The electron affinity of films with (010) faces and the search for a wanted value

Among 13 films with (010) faces, the task is to identify a crystal whose electron affinity equals 3.6 eV within 0.1 eV. Each candidate in turn is calculated with PBE in Quantum ESPRESSO 7.5. Earlier calculations give the band gap for each candidate, as shown in the following table.

| candidate | crystal structure | film | band gap (eV) |
|---|---|---|---|
| Sc2BiN3(010) | Immm | 9.6 Å | 1.456 |
| AlGaInP3(010) | Imm2 | 6.0 Å | 0.497 |
| HfTi2Si3C6(010) | Cm | 9.7 Å | 0.672 |
| AlInCu2O4(010) | C2/m | 7.7 Å | 0.252 |
| AlGa2As2P(010) | Imm2 | 4.0 Å | 1.787 |
| Sc2TiSiO7(010) | Cm | 13.2 Å | 3.732 |
| Sn3PbO8(010) | Cmmm | 10.4 Å | 0.270 |
| Al2GaInN4(010) | Cm | 6.5 Å | 1.578 |
| Cd3Te2Se(010) | Imm2 | 13.8 Å | 1.054 |
| ScGaN2(010) | Pmmn | 4.5 Å | 1.814 |
| AlGaIn2N4(010) | Cm | 5.0 Å | 0.613 |
| MgSiN2(010) | Pna2_1 | 6.5 Å | 2.642 |
| Y2Sc3N5(010) | Immm | 4.7 Å | 0.581 |

Among films with (010) faces, earlier results show that those with a larger band gap mostly have a smaller electron affinity. This trend guided the choice of candidates.

1. As a starting point, Sc2TiSiO7(010) is calculated, giving an electron affinity of 2.5 eV.
2. Since the result lies below the target, the next candidate should have a smaller band gap. This is MgSiN2(010), with 2.642 eV, and its calculation gives 2.8 eV.
3. The value falls short of the target, and the search therefore moves to a smaller band gap. For ScGaN2(010), with a band gap of 1.814 eV, the result is 2.3 eV.
4. For ScGaN2(010), the value moved away from the target rather than towards it. The band gap therefore does not determine the outcome on its own, and the search goes on. With the result too low, AlGaIn2N4(010) is chosen next for its smaller band gap of 0.613 eV. It gives 4.6 eV.
5. A linear estimate from the two most recent results places the target near a band gap of 1.135 eV. Among the crystals left, Cd3Te2Se(010), with 1.054 eV, is closest and yields 4.3 eV.
6. By a linear estimate from the last two runs, the target lies at a band gap of about 2.083 eV. The calculation for the nearest remaining candidate, AlGa2As2P(010) with 1.787 eV, gives 3.5 eV.

Since this lies within the tolerance, the crystal in question is the one sought, and the search stops after six runs.